**Selection among crystals of space group Immm by Debye temperature**

Among 12 crystals of space group Immm, one with a Debye temperature of 568.4 K is sought. The tolerance is 20.0 K. Calculations run one by one with MACE and MACE-MPA-0+D3(BJ). The table below lists one value per candidate. That value is the mean nearest-neighbour distance, taken from earlier calculations.

```
candidate	mean nearest-neighbour distance (Å)
Si2GeSnO8	1.833
SiSn3O8	1.908
Mg2SnSe3	2.730
BaSr4O5	2.561
Li2AgCl3	2.532
SrCa2O3	2.331
HfSi2SnO8	1.841
Mg2SnTe3	2.953
SrZn2O3	2.122
Mg6SiGe2	2.713
SrCd2O3	2.298
YSc2In2N5	2.271
```

The choice of candidate follows a rule for crystals of space group Immm. In earlier results, a larger mean nearest-neighbour distance mostly came with a lower Debye temperature.

For Li2AgCl3, the first candidate, the Debye temperature is 285.3 K. The target is higher. Hence SiSn3O8 is tried, whose mean nearest-neighbour distance is smaller at 1.908 Å. Its value is 558.0 K. This crystal meets the target of 568.4 K. The search ends here.